I ask which of 10 films that contain niobium has a density of states near the Fermi level of 0.44 states/eV per atom, within 0.02 states/eV per atom, and calculate the density of states near the Fermi level one candidate at a time with r2SCAN in the unnamed code. I start from the mean nearest-neighbour distance values of the candidates, known from earlier calculations and collected in the following table.

```
candidate           crystal structure                   film  mean nearest-neighbour distance (Å)
Nb8Au(101)                     I4/mmm                  9.5 Å                                2.721
Ta5Nb10P6N9(10-10)                  –  7 Å, P at the surface                                2.258
NbWO2(110)                          –  8 Å, W at the surface                                2.075
Nb2VSn(010)                      Ama2                  7.3 Å                                2.562
YNbN2(11-20)                 P6_3/mmc                  6.3 Å                                2.116
TaNb2N3(010)                     Amm2                  8.9 Å                                2.152
Ta2NbO6(10-10)                  P-3m1                  6.3 Å                                1.946
NbMo5(100)                       P2/m                  8.3 Å                                2.577
NbWCN(11-20)                     P3m1                  4.4 Å                                2.076
Ta2NbSi2Ge4(001)                 C222                  6.7 Å                                2.623
```

Among films that contain niobium, a larger mean nearest-neighbour distance has mostly gone with a higher density of states near the Fermi level in earlier results, and I rely on this to choose among the candidates. Ta2NbSi2Ge4(001) is calculated first and gives 0.92 states/eV per atom. The result exceeds the target. I therefore choose NbWO2(110), whose mean nearest-neighbour distance is smaller at 2.075 Å, and obtain 0.45 states/eV per atom. This crystal is the one sought, as its value is close enough to 0.44 states/eV per atom to meet the tolerance.